This search goes through 16 crystals that contain indium until one reaches a mean nearest-neighbour distance of 2.54 Å within 0.04 Å. Calculations use MACE-MPA-0 in MACE, one candidate at a time.

For all candidates, the mean atomic mass is known in advance:

| candidate | structure | mean atomic mass (u) |
|---|---|---|
| Al3Ga3In2N8 | P-4 | 39.5 |
| Al2InP3 | Imm2 | 43.6 |
| Sc2AlInO6 | R3 | 32.8 |
| In2AgAu | P3m1 | 133.6 |
| Zn2Al3In | Fmm2 | 54.4 |
| GaIn3N4 | Pm | 58.8 |
| AlIn2Sb3 | Imm2 | 103.7 |
| Al5InAg6O12 | P-31m | 45.4 |
| Mg2InPd | F-43m | 67.5 |
| AlIn3SbAsP2 | Cm | 78.8 |
| InNi2CuSb | P3m1 | 83.5 |
| GaInTeSe | Fmmm | 97.8 |
| InCo4Ge3 | R3 | 71.1 |
| YSc3In2P5N | C2/m | 51.9 |
| ScIn2B3N6 | P31m | 32.6 |
| LaInPt4 | F-43m | 172.3 |

In earlier results for crystals that contain indium, the mean nearest-neighbour distance is mostly larger where the mean atomic mass is higher. The search relies on this within these crystals.

First, InCo4Ge3 is calculated, giving a mean nearest-neighbour distance of 2.41 Å.

Below the target, so the search turns to a higher mean atomic mass. InNi2CuSb, at 83.5 u, yields 2.53 Å.

This crystal meets the target of 2.54 Å within tolerance, so the search stops.